This search targets a formation energy of -0.48 eV/atom, within 0.09 eV/atom, among 14 crystals of space group Pmm2. Each candidate is calculated separately with PBEsol in VASP 6.6.1.

The table lists each candidate with its known mean atomic mass.

```
candidate     mean atomic mass (u)
MgZrHf2                     118.13
MgZnO2                       30.42
ZrNb3Si4                     60.29
Si5Sn3                       62.07
MnAg3                        94.64
Al2In4Sb3As3                 91.94
Ag3Bi                       133.15
WMo                         139.90
Ta2NbVC4                     69.22
Nb7MoN8                      53.65
LiMn2InO4                    36.95
Al3Ga3Sb4As2                 77.25
Ni6MoSn                      70.85
LiHf2InO6                    57.47
```

Among crystals of space group Pmm2, previous calculations indicate that those with a higher mean atomic mass tend to have a higher formation energy. The search uses this trend.

1. For Ni6MoSn, the first candidate, the formation energy comes out as -0.14 eV/atom.
2. The value is too high. Next comes ZrNb3Si4, with a lower mean atomic mass of 60.29 u, giving -0.45 eV/atom.

The search concludes with this crystal, which matches the target.